Ga2CuPSe2 (I-4m2): the share of Se replaced by S needed for a wanted density

Question: what share of Se replaced by S gives Ga2CuPSe2 (I-4m2) a density of 4.22 g/cm³, within 0.04 g/cm³? The runs below use HSE06 as implemented in the unnamed code. Available settings: 0, 25, 50, 75 and 100 %. Calculations at other settings are not possible.

My first run is at 50 %. It gives 4.67 g/cm³. That is too high, and one run does not show which way to go, so I try 100 %. It gives 4.24 g/cm³. It matches the target of 4.22 g/cm³ within the tolerance. Search complete.